**A crystal with a chosen formation energy among crystals that contain selenium**

I looked for a crystal with a formation energy of -0.5516 eV/atom, within 0.0090 eV/atom, among 8 crystals that contain selenium, working through them one at a time with PBEsol in GPAW. I started from the known mean atomic mass of each candidate, listed in the table below.

| candidate | structure | mean atomic mass (u) |
|---|---|---|
| GaInSe2 | P4/nbm | 85.62 |
| Pb4TeSeS2 | P3m1 | 137.44 |
| WSe2 | P4_2/mnm | 113.93 |
| Pb3SeS2 | P2/m | 127.45 |
| MgCdSeS | Pmm2 | 61.94 |
| MgZnHgSe3 | P3m1 | 87.86 |
| InSe | Pnnm | 96.90 |
| InCd2AuSe4 | I-42m | 106.56 |

In earlier results for crystals that contain selenium, the ones with a higher mean atomic mass mostly have a higher formation energy too, so I picked candidates with that in mind. The search began with InCd2AuSe4, at -0.4086 eV/atom. That is too high, so next I took a crystal with a lower mean atomic mass: MgZnHgSe3, whose mean atomic mass is 87.86 u. It gave -0.5545 eV/atom. This is therefore the crystal the search was meant to find, reached after two runs.